**Matching a target electron affinity within films that contain tellurium**

This search covered 9 films that contain tellurium and sought an electron affinity of 3.417 eV, within 0.020 eV. Each candidate was calculated individually with WC using PySCF 2.15.1. Prior to these calculations, the structures were relaxed with PBEsol. Earlier calculations had provided the band gap for every candidate, as summarised in the following table.

```
candidate          crystal structure                     film  band gap (eV)
CdPbTe2(11-20)                  R-3m                    4.4 Å            1.0
AlCuTe2(110)                   I-42d                    4.2 Å            1.7
Ge5Te2Se2S(11-20)                R3m                    8.0 Å            0.6
SnTe(001)                  rock salt                   15.7 Å            0.2
Pb5TeSe4(100)                   C2/m                   12.6 Å            0.6
GeSnTeSe(11-20)                  R3m                    8.4 Å            0.6
Pb2TeS(11-20)                   R-3m                    8.7 Å            1.0
Rh4SbAs3Te4(001)                   –  12 Å, Sb at the surface            0.2
PbTe(001)                  rock salt                    9.7 Å            0.7
```

The selection relied on a trend observed earlier for films that contain tellurium: where the band gap was larger, the electron affinity was mostly smaller. First, 3.622 eV was obtained for Pb2TeS(11-20). This result was too high, so a crystal with a larger band gap was taken next: AlCuTe2(110), with 1.7 eV, gave 3.405 eV. This value fell within the tolerance, so the crystal was accepted and the search was concluded.